Finding a target volume per atom among crystals of three elements

Which of 9 crystals of three elements has a volume per atom of 8.52 Å³, within 0.70 Å³? We calculate the volume per atom one candidate at a time with r2SCAN in the unnamed plane-wave code. The candidates and their known mean atomic masses:

| candidate | structure | mean atomic mass (u) |
|---|---|---|
| VWB4 | Pmma | 46.34 |
| HfNbN | P4/nmm | 95.13 |
| ScInO3 | Pmn2_1 | 41.55 |
| Fe4C3O | R-3m | 34.43 |
| Cs2BrCl | P4/mmm | 95.29 |
| Sc3InN4 | P-6m2 | 38.21 |
| VMoN2 | Pmm2 | 43.73 |
| TiCo2Mo | Cmmm | 65.42 |
| GaIn5P6 | P31m | 69.14 |

To choose candidates, we use a trend from earlier results: among crystals of three elements, a higher mean atomic mass mostly comes with a larger volume per atom.

TiCo2Mo comes first. Its volume per atom is 12.71 Å³. Too high, so we turn to a lower mean atomic mass and pick VWB4 (46.34 u). The result is 8.28 Å³. The result satisfies the target 8.52 Å³, so the search ends here. It takes two runs.